At what pressure would the lattice parameter c of LiBiO3 (R-3c) reach 14.04 Å, within 0.02 Å? Calculations with r2SCAN in VASP 6.6.1 were used to find out. Only a fixed set of settings was available for the simulations: 0, 2.5, 5 and 7.5 GPa.

The search began at 0 GPa, which gave 14.26 Å. With the current value too high, the search drew on a basic fact: pressure usually shortens the lattice parameters. Following it, the next run was made at 2.5 GPa and gave 14.15 Å. Fitting a straight line to the last two runs gave an estimate of about 5.0 GPa. The closest available setting was 5 GPa, and it yielded 14.05 Å. The value was within the tolerance of the target, which ended the search after three runs.